**Finding a crystal with a chosen mean nearest-neighbour distance among crystals that contain tungsten**

We search 12 crystals that contain tungsten for a mean nearest-neighbour distance of 2.04 Å, within 0.03 Å. Each candidate needs its own calculation. These use PET-OMat-S in UPET.

The following table gives the known mean atomic mass of every candidate.

| candidate | mean atomic mass (u) |
|---|---|
| WSi3C4 (P-43m) | 40 |
| WMo7N8 (P-6m2) | 60 |
| TiWAs2 (Imm2) | 95 |
| NbW6 (C2/m) | 171 |
| NbW2C2N (P3m1) | 83 |
| ZrWC (P3m1) | 96 |
| NbW (CsCl type) | 138 |
| NbWO5 (Pmmm) | 51 |
| TaW5 (Cmmm) | 183 |
| WSeO6 (P6/mmm) | 45 |
| ZrTiWN3 (P3m1) | 61 |
| Ta2WMoSi8 (Cmm2) | 72 |

Among crystals that contain tungsten, a higher mean atomic mass mostly goes with a larger mean nearest-neighbour distance. This is known from earlier results. It guides the choice of candidates. The first candidate is NbW. Its mean nearest-neighbour distance comes out as 2.81 Å. Too high. We move to a lower mean atomic mass and choose WSi3C4 (40 u). The result is 1.93 Å. By a straight line through the last two results, we need a mean atomic mass of about 52 u. NbWO5 has 51 u, the nearest value left. Its result is 1.96 Å. A straight line through the last two results puts the target at a mean atomic mass of about 80 u. Of the remaining candidates, NbW2C2N comes nearest, with 83 u. It gives 2.20 Å. A linear estimate from the last two results points to a mean atomic mass near 62 u. The closest remaining candidate is ZrTiWN3 (61 u). The result is 2.18 Å. The last result is too high. We therefore try WMo7N8, whose mean atomic mass of 60 u is lower. This gives 2.16 Å. The search ends here without a match. Based on the results so far and the rule that guided the search, the wanted crystal should have a mean atomic mass between 51 u and 60 u. None of the untried candidates has a mean atomic mass in that range. The closest result was that of NbWO5, with 1.96 Å. The search took six runs in total.